Searching crystals that contain silver for a target effective hole mass

The effective hole mass of 10 crystals that contain silver is not yet known. One with 0.435 mₑ, within 0.060 mₑ, is wanted. They are calculated one at a time with PBEsol in FLEUR. The geometries come from an earlier relaxation with PBE.

Earlier calculations give the minimum direct gap for each candidate. They are listed below.

```
candidate   structure  minimum direct gap (eV)
AgBiO2           C2/c                     1.55
Cs2YAgCl6       Fm-3m                     3.99
LuAgO2           R-3m                     1.44
TaNbAg2O6         R-3                     1.58
LiAgBrCl       P4/mmm                     3.00
AlGaAg2Se4        I-4                     0.54
Ag2ICl           R-3m                     0.48
Li6AgBiO6        R-3m                     0.56
NaAgTe         P4/nmm                     0.33
Li7AgO4         P-43m                     2.45
```

Earlier results for crystals that contain silver show that a larger minimum direct gap mostly goes with a larger effective hole mass. This guides the choice among the candidates. The first calculation, for NaAgTe, gives 0.147 mₑ. Since this falls short of the target, the search moves to a larger minimum direct gap. Li6AgBiO6 has 0.56 eV and gives 1.672 mₑ. A straight line through the last two results reaches the target at a minimum direct gap near 0.37 eV. The closest candidate still left is Ag2ICl (0.48 eV), which gives 0.432 mₑ. This crystal is the one sought. No further candidates need checking.